The share of Se replaced by Te at which BaSe (rock salt) reaches a chosen Debye temperature

At which share of Se replaced by Te does the Debye temperature of BaSe (rock salt) reach 184 K, within 2 K? Calculations with PET-OMAD-S in UPET 0.3.1 answer this. Only the settings 0, 25, 50, 75 and 100 % are available for the runs, so the answer has to be one of these.

At 75 %, the first calculation gives 174 K. Since the result is too low and one point alone does not give a direction, a second run follows at 25 %. The result is 192 K. From a straight line through the two latest points, the target should be near 47 %. At 50 %, the nearest possible setting, we get 183 K. This meets the target of 184 K within the tolerance, and the search ends.